The task is to find, among 16 crystals that contain zinc, a crystal with a density of 6.09 g/cm³ within 0.20 g/cm³. We calculate one candidate after another with PBEsol, using VASP 6.6.1. We already know the mean atomic mass of all candidates, as the following table shows.

```
candidate	structure	mean atomic mass (u)
Hf4ZnAu	C2/m	162.72
ZnCu2Ge	Heusler	66.28
Zn4Te3S	Cm	84.55
ZnNi2O4	I4_1/a	35.25
ZnAl4Ag2Pd	Amm2	61.93
ZnBeSi2As4	I-42m	53.78
Rb2BaZnF6	P4/mmm	48.76
ZnCdHg10Te12	P1	154.79
Zn2Pb2Te2SeS	P3m1	113.92
Zn3Se2S	Imm2	64.36
CaMnZn2	P4/nmm	56.44
Zn4CdTe5	Cm	101.19
YZnPb	half-Heusler	120.50
LaZnNi2	P6_3/mmc	80.42
Mg3Zn3TeSe3S2	Pm	58.14
Sc2ZnGeO6	I4/m	32.39
```

Earlier results for crystals that contain zinc show that those with a higher mean atomic mass mostly have a higher density. I use this to guide the choice.

1. The search opens with Zn4CdTe5, which gives 5.77 g/cm³.
2. With the result below the target, we turn to a higher mean atomic mass. The candidate Zn2Pb2Te2SeS has a mean atomic mass of 113.92 u and gives 5.90 g/cm³.

The search stops here, after two runs, because this crystal meets the target closely enough.